Which of 10 films with (11-20) faces comes to a surface energy of 0.229 J/m², within 0.020 J/m², is found by calculating the candidates one after another with PET-MAD-S 1.6 in UPET. Previous calculations have established the mean nearest-neighbour distance of every candidate. These values are collected in the following table.

| candidate | crystal structure | film | mean nearest-neighbour distance (Å) |
|---|---|---|---|
| Si2GeC(11-20) | R3m | 6.7 Å | 1.99 |
| NbWCN(11-20) | P3m1 | 5.9 Å | 2.08 |
| ZnCdTe2(11-20) | P3m1 | 6.6 Å | 2.65 |
| Na3Ag2Cl5(11-20) | R-3m | 8.1 Å | 2.66 |
| SiGe2Pb(11-20) | R3m | 6.2 Å | 2.50 |
| Zn4TeSe2S(11-20) | P3m1 | 4.1 Å | 2.36 |
| In5SbAsP3(11-20) | R3m | 6.5 Å | 2.58 |
| Pb2SeS(11-20) | R-3m | 4.3 Å | 2.74 |
| AlInP2(11-20) | R3m | 8.0 Å | 2.39 |
| Pb2TeS(11-20) | R-3m | 4.4 Å | 2.80 |

In earlier results for films with (11-20) faces, the mean nearest-neighbour distance and the surface energy have mostly moved in opposite directions, so that a larger mean nearest-neighbour distance meant a lower surface energy. The search follows this trend.

1. The calculation for SiGe2Pb(11-20), the first candidate, gives 0.745 J/m².
2. The result is above the target. Turning to a crystal with a larger mean nearest-neighbour distance, we pick ZnCdTe2(11-20) (2.65 Å) and get 0.274 J/m².
3. A straight line through the last two results puts the target at a mean nearest-neighbour distance of about 2.66 Å. Of the candidates left, Na3Ag2Cl5(11-20) comes nearest (2.66 Å), and it gives 0.357 J/m².
4. The rule of thumb does not hold for Na3Ag2Cl5(11-20), whose result moved away from the target. Other things besides the mean nearest-neighbour distance matter, so the search continues. To bring the value down toward the target, we take Pb2SeS(11-20), with a larger mean nearest-neighbour distance of 2.74 Å. Its result is 0.218 J/m².

With this, the target of 0.229 J/m² is met within the tolerance, and the search among the crystals is over.